The task is to find, among 11 crystals of space group Cmmm, a crystal with a Debye temperature of 829.6 K. The tolerance is 10.0 K. The calculations use PET-OMat-S in UPET 0.3.1, one candidate at a time.

The mean nearest-neighbour distance of every candidate is known from earlier calculations. It is shown below.

| candidate | mean nearest-neighbour distance (Å) |
|---|---|
| TiNbCr2O8 | 1.9769 |
| HfNbO4 | 2.0795 |
| Co2WMo | 2.6346 |
| TaAl6W | 2.7132 |
| YInN2 | 2.3658 |
| YIr2ReSi2 | 2.5697 |
| MnSiO4 | 1.8197 |
| Al8CoNi5Cu2 | 2.5033 |
| Cr5Fe | 2.4496 |
| Al2CoNi | 2.4809 |
| Al3Rh5 | 2.5807 |

Among crystals of space group Cmmm, a larger mean nearest-neighbour distance mostly goes with a lower Debye temperature. Earlier results show this. We use it to choose the next candidate. First, TaAl6W is calculated. Its Debye temperature is 452.7 K. The result is too low. The search moves to a smaller mean nearest-neighbour distance. The next candidate is MnSiO4, at 1.8197 Å. It yields 829.5 K. This value is close enough to 829.6 K. The search is complete after two runs.